What we set out to find was the biaxial strain in the (001) plane that brought the volume per atom of NaSrTa2O6 (Cmmm) to 12.35 Å³ within 0.03 Å³, using PBEsol calculations in SIESTA 5.4.2. Only the settings -2, -1, 0 and +1 % are admissible for the calculations.

We started at +1 % and got 12.72 Å³.
Since stretching a crystal usually gives it more volume, and our value was too high, we went to -1 % next. It came out at 12.34 Å³.
That fell inside the tolerance, and we were done after two runs.